Target density of states near the Fermi level: candidates from crystals that contain zirconium

We are looking for a crystal with a density of states near the Fermi level of 1.089 states/eV per atom, give or take 0.030 states/eV per atom, among 11 crystals that contain zirconium. Each candidate is calculated in turn with RPBE, using GPAW 26.7.0. These runs used structures relaxed previously with PBE.

Each candidate's mean atomic mass is already on hand and is given in the table below.

```
candidate           mean atomic mass (u)
ZrNbC2 (R-3m)                      52.04
SrZrGaSb (Amm2)                    92.58
ZrSi3Ge2C2 (P3m1)                  43.10
Zr3C (P6_322)                      71.42
Zr3N (P6_322)                      71.92
Zr3Au (Pm-3n)                     117.66
Zr4CN3 (Cmmm)                      52.37
Zr3O (P6_322)                      72.42
Zr4Mo2BN (P-3m1)                   72.70
Ba2ZrHfTe6 (P-3m1)                131.00
ZrTaMo (Cmmm)                     122.71
```

Earlier results for crystals that contain zirconium show that those with a higher mean atomic mass mostly have a higher density of states near the Fermi level, which guides the choice here. The calculation for ZrNbC2, the first candidate, gives 0.322 states/eV per atom. Too low. Moving to a higher mean atomic mass, we try ZrTaMo (122.71 u), which gives 1.156 states/eV per atom. The last two results, joined by a straight line, point to a mean atomic mass of about 117.03 u. Running Zr3Au (117.66 u), the nearest remaining, gives 1.083 states/eV per atom. This crystal is the one sought, and the search ends.